The task is to find the biaxial strain in the (001) plane at which the in-plane stress of TaInAs2Cl2 (Pm) reaches 0.41 GPa, within 0.01 GPa. Calculations with optB88-vdW in CP2K answer this. Calculations are available only at -1.6, -0.8, +0.8 and +1.6 %.

The search starts at −1.6 %. The result is −0.92 GPa. A result that is too low calls for a change of setting. The change is chosen because more stretching needs more tensile stress. −0.8 % is taken next. It yields −0.45 GPa.

The last two runs define a straight line. It meets the target at about +0.66 %. The next run is at +0.8 %, the nearest available setting, and gives 0.38 GPa. The direction is right, the step too short. The next setting is +1.6 %. It yields 0.41 GPa. This is within the tolerance. The search ends here.